The question here is which biaxial strain in the (100) plane gives Si2GeP4 (P2_1/m) an in-plane stress of 2.4 GPa, within 0.2 GPa. It is answered by a series of PET-OMat-S calculations in UPET 0.3.1. Calculations are available only at the settings -2.4, -1.2, +1.2 and +2.4 %.

The search begins at +1.2 %, where the result is 1.1 GPa.

It is established that more stretching needs more tensile stress. Since the value so far is too low, the search moved to +2.4 %, where the calculation gave 2.3 GPa.

This is close enough to the target of 2.4 GPa, and the search stops.